# Biaxial strain in the (001) plane needed for a given volume per atom in Ge2Sb2S5 (Cm)

Which biaxial strain in the (001) plane gives Ge2Sb2S5 (Cm) a volume per atom of 24.225 Å³, to within 0.090 Å³? r2SCAN runs in VASP 6.6.1 settle this. The accessible settings are limited to -2, -1, 0, +1 and +2 %.

The search starts at 0 %, which gives 23.990 Å³. +2 % is chosen next, because the value is too low and stretching a crystal usually gives it more volume. It gives 24.686 Å³. Drawing a straight line through the last two results puts the target near +0.7 %. The run at +1 %, the nearest setting, gives 24.423 Å³. The search ends without a match. Between 0 % and +1 % the result passes through 24.225 Å³, but neither run falls within the tolerance. +1 % comes closest with 24.423 Å³, and a straight line between the two results suggests about +0.5 %.